For SnSiO4 (Cmmm), the question is what biaxial strain in the (001) plane gives a minimum direct gap of 3.83 eV, within 0.02 eV. Runs at different settings were calculated in PySCF with HSE06. For the relaxation of the crystal structures, PBEsol was used, a different method from the one behind these values. No settings other than -0.75, 0, +0.75 and +1.5 % can be used in the calculations.

The first run, at 0 %, gives 3.68 eV. Because the result is too low and the direction is not yet known, a second run is made at +0.75 %. This gives 3.55 eV. Drawing a straight line through the last two results puts the target at about -0.87 %. The closest available setting is -0.75 %, and there the value is 3.82 eV. This meets the target of 3.83 eV within the tolerance, and the search ends.